The task is to pick out, from 10 films that contain lithium, a crystal whose electron affinity is 0.808 eV within 0.090 eV. Candidates are run one after another with HSE06@PBE in GPAW 26.7.0. All crystal structures had first been relaxed with PBE.

Table of band gaps for the candidates, taken from earlier calculations:

```
candidate       crystal structure                     film  band gap (eV)
LiZnN(110)                      –  10 Å, Li at the surface          1.487
Li2AlGaO4(010)               C2/m                    4.3 Å          3.568
Li6TeO6(10-11)                R-3                   15.0 Å          4.360
LiBO2(110)                  I-42d                    8.9 Å          7.095
Li2BrCl(110)               P4/mmm                   16.0 Å          6.489
LiAg3Cl4(100)                C2/m                   12.8 Å          3.081
Li4IN(11-20)                 R-3m                    7.7 Å          2.679
Li2Te(111)           antifluorite                   11.3 Å          3.515
Li3PS4(100)                 I-42m                    8.4 Å          3.034
LiO(11-20)               P6_3/mmc                    7.9 Å          4.018
```

Past results for films that contain lithium: where the band gap is larger, the electron affinity is mostly smaller. Choosing candidates on that basis.

1. The first crystal calculated is Li2AlGaO4(010), giving 3.101 eV.
2. That is above the target. Moved to a larger band gap with LiBO2(110), at 7.095 eV. Result: 0.815 eV.

Match found: this is the crystal that was looked for. Search closed.